### Screening crystals of four elements for a target minimum direct gap

Using r2SCAN+rVV10 in VASP 6.6.1, we calculate the minimum direct gap of one candidate after another from 12 crystals of four elements until one comes within 0.060 eV of 1.046 eV. The calculations use structures that had previously been relaxed with PBE+D3(BJ). The table below gives the mean atomic mass of each candidate, which is known in advance.

```
candidate     structure  mean atomic mass (u)
GaB5P2N4           Amm2                  20.1
Al4TeSe2S          P3m1                  53.2
HfPtSe3S           P3m1                 107.1
BiSb3Te2Se4          Pm                 114.5
InSb3Te3Se3         R3m                 110.0
TiSnSe3S           P3m1                  72.6
Sb2As2Te3Se3         Cm                 101.3
Ga4Te2SeS          P3m1                  80.6
W2Mo2Te3Se5        P3m1                 111.4
Bi2Sb2Te3S3        C2/m                 114.0
Bi2Sb2Te3Se3         Pm                 128.1
AlIn2B3N6           P-6                  31.1
```

Earlier results for crystals of four elements show that those with a higher mean atomic mass mostly have a smaller minimum direct gap. This guides the choice of the next candidate.

1. The search begins with W2Mo2Te3Se5, for which the calculation gives 0.970 eV.
2. The result is below the target. We therefore move to a lower mean atomic mass and take HfPtSe3S (107.1 u), which gives 1.066 eV.

That matches the target, 1.046 eV, and the search ends here.